The task is to pick, from 10 crystals of space group Pm, a crystal with a formation energy of -3.113 eV/atom within 0.100 eV/atom. We calculate the formation energy with PBEsol in VASP 6.6.1, one candidate at a time.

The candidates and their known mean atomic mass are these:

```json
[
  {"candidate": "MgCd5Se3S3", "mean atomic mass (u)": 76.6},
  {"candidate": "Na10In2Se7S", "mean atomic mass (u)": 52.2},
  {"candidate": "ZrHfNb2O8", "mean atomic mass (u)": 48.6},
  {"candidate": "Al3Ga4InSb4As4", "mean atomic mass (u)": 78.8},
  {"candidate": "Zr3Ta5Si8", "mean atomic mass (u)": 87.7},
  {"candidate": "Cs2AsPH4O8", "mean atomic mass (u)": 31.5},
  {"candidate": "TiV2WO8", "mean atomic mass (u)": 38.5},
  {"candidate": "Ti2W2Si3Ge", "mean atomic mass (u)": 77.5},
  {"candidate": "Al3GaInAs5", "mean atomic mass (u)": 64.0},
  {"candidate": "ScAl3O6", "mean atomic mass (u)": 22.2}
]
```

Since earlier results for crystals of space group Pm show that a higher mean atomic mass mostly goes with a higher formation energy, this trend serves as a guide in the search.

1. The search opens with MgCd5Se3S3, whose formation energy is -0.698 eV/atom.
2. Since the result is too high, we move to Cs2AsPH4O8, whose mean atomic mass of 31.5 u is lower. Its result is -1.696 eV/atom.
3. The result is too high. Following the rule of thumb, we pick ScAl3O6, which has a lower mean atomic mass of 22.2 u, and obtain -3.026 eV/atom.

The result agrees with -3.113 eV/atom within the tolerance, so this is the crystal that was sought.